We search 14 crystals of space group P6_3/mmc for a density of 6.30 g/cm³, within 0.40 g/cm³, running PBE in Quantum ESPRESSO 7.5 for one candidate at a time. Here are the candidates with their known mean atomic masses:

| candidate | mean atomic mass (u) |
|---|---|
| Zr2SnC | 78 |
| GaN | 42 |
| GeO2 | 35 |
| Al3Ir | 68 |
| Nb2InC | 78 |
| BaZrTe3 | 122 |
| ReB2 | 69 |
| Ta2N | 125 |
| TiCuSb | 78 |
| ScN | 29 |
| Zr4AlN3 | 54 |
| Ti2Al3C4 | 25 |
| TiCuBi | 107 |
| BaTiTe3 | 114 |

Among crystals of space group P6_3/mmc, a higher mean atomic mass has mostly gone with a higher density in earlier results, and this guides which candidate we try.

The calculation for Ta2N, our first candidate, gives a density of 15.33 g/cm³. That result is too high, so a crystal with a lower mean atomic mass comes next: GeO2, whose mean atomic mass is 35 u. It gives 2.71 g/cm³. The result is below the target, which points to a crystal with a higher mean atomic mass. For Al3Ir, with a mean atomic mass of 68 u, the value obtained is 7.27 g/cm³. The linear estimate from the last two results points to a mean atomic mass near 61 u. The nearest remaining crystal is Zr4AlN3 (54 u), which gives 6.30 g/cm³. The result is close enough to 6.30 g/cm³, so we have found the crystal we were after.